## A target ionisation energy among sheets that contain germanium

Which of these 8 sheets that contain germanium has an ionisation energy of 4.42 eV, within 0.05 eV? We find out by calculating one candidate after another with SCAN in VASP 6.6.1. All structures were first relaxed with PBE. The calculations here then started from them.

The table lists the band gap of every candidate, taken from earlier calculations.

```
candidate  band gap (eV)
Ge4TeSe3           1.099
CdGeCl6            2.904
GeSe               1.318
GeSnBrN            1.012
Ge2BrN             1.208
Ge2TeSe            1.043
GeTe               0.893
Ge4Te3Se           0.896
```

Among sheets that contain germanium, a larger band gap has mostly gone with a higher ionisation energy in earlier results, so the search uses that. The first run, for GeSe, gives 4.74 eV. Too high. So next a crystal with a smaller band gap: Ge2BrN, whose band gap is 1.208 eV. It gives 5.56 eV. The rule of thumb fails for Ge2BrN: its result moves away from the target. The band gap is not the whole story, and we keep going. Since that is too high, we pick a crystal with a smaller band gap, namely GeTe at 0.893 eV. It gives 4.38 eV. This crystal meets the condition, and the search ends here.